### Strain along [001] under uniaxial stress required for a target volume per atom in NbO2 (I4_1/amd)

This record addresses the following question: at which strain along [001] under uniaxial stress does the volume per atom of NbO2 (I4_1/amd) reach 11.787 Å³, within 0.020 Å³? The answer is determined by calculations with PBEsol in VASP 6.6.1. The search is restricted to the computed settings, namely -1.5, 0, +1.5 and +3 %.

The first run, at -1.5 %, gives 11.472 Å³. As stretching a crystal usually gives it more volume, and the value obtained so far was too low, the search continued with 0 %. The result was 11.623 Å³. On a straight line through the last two results, the target lies at approximately +1.6 %. At +1.5 %, the closest available setting, the value is 11.777 Å³. The search therefore ends, having required three runs in total.